Finding the biaxial strain in the (001) plane that gives SrSe (rock salt) a target birefringence

For SrSe (rock salt), I searched for the biaxial strain in the (001) plane that brings the birefringence to 0.011 ± 0.001. All runs used PBEsol in VASP. In this setup, runs are possible only at 0, +1, +2 and +3 %.

I began with a run at 0 %, which gave 0.000. I started at the end of the available range and got a value that was too low. That leaves only the settings on one side, and I continued with +2 %, which gave 0.011. The result lies within the tolerance of the target, so no further runs are needed.